Calculations with MACE-MPA-0 in MACE are used to find the share of Ga replaced by Sc for which Ga2InN3 (Cm) attains a formation energy of -0.589 eV/atom, to within 0.040 eV/atom. The settings considered here are restricted to 0, 25, 50, 75 and 100 %.

Starting at 50 %, the calculation gives -0.678 eV/atom. Since the value is too low and the direction of change is not yet known, a second calculation is carried out at 75 %, yielding -0.896 eV/atom. The change moved the value away from the target. A run on the opposite side, at 25 %, yields -0.481 eV/atom. None of the available settings reproduces -0.589 eV/atom within the tolerance. It lies between the values for the adjacent settings 25 % and 50 %, of which 50 % is the closer, with -0.678 eV/atom. A straight line through both results reaches the target at approximately 39 %.